Minimum direct gap of crystals of two elements: search for a target value

The aim was to find which of 12 crystals of two elements had a minimum direct gap of 1.75 eV, within 0.10 eV. The minimum direct gap was calculated for one candidate at a time with r2SCAN+D3(BJ) in VASP.

Each candidate's mean atomic mass, known beforehand, is given in the table below.

<table>
<tr><th>candidate</th><th>mean atomic mass (u)</th></tr>
<tr><td>MgO (wurtzite)</td><td>20.15</td></tr>
<tr><td>Na2Te (antifluorite)</td><td>57.86</td></tr>
<tr><td>BeSe (wurtzite)</td><td>43.99</td></tr>
<tr><td>BP (R-3m)</td><td>20.89</td></tr>
<tr><td>BAs (zinc blende)</td><td>42.87</td></tr>
<tr><td>HCl (Cmc2_1)</td><td>18.23</td></tr>
<tr><td>SnCl4 (P2/c)</td><td>52.10</td></tr>
<tr><td>BiS2 (C2/m)</td><td>91.03</td></tr>
<tr><td>AgCl (P6_3/mmc)</td><td>71.66</td></tr>
<tr><td>LaI3 (R-3)</td><td>129.90</td></tr>
<tr><td>InTe (P-6m2)</td><td>121.21</td></tr>
<tr><td>TeBr (C2/m)</td><td>103.75</td></tr>
</table>

Among crystals of two elements, earlier results had shown that the minimum direct gap was mostly smaller where the mean atomic mass was higher. The candidates were picked with this in mind.

For BP, the first candidate, the minimum direct gap came out as 2.79 eV. The value was above the target. A higher mean atomic mass was needed, and BeSe, at 43.99 u, gave 4.65 eV. Against the rule of thumb, BeSe took the result further from the target. The mean atomic mass was clearly not the only factor, and the search continued. Since the value exceeded the target, InTe, with its higher mean atomic mass of 121.21 u, was taken next, giving 0.74 eV. By a straight line through the last two points, the target lay at a mean atomic mass of about 101.26 u. Among the remaining candidates TeBr was nearest (103.75 u) and gave 1.18 eV. From the last two results, a linear estimate placed the target near a mean atomic mass of 81.13 u. The candidate closest to this, AgCl with 71.66 u, gave 1.77 eV. Its result matched 1.75 eV within the tolerance, which made it the crystal looked for.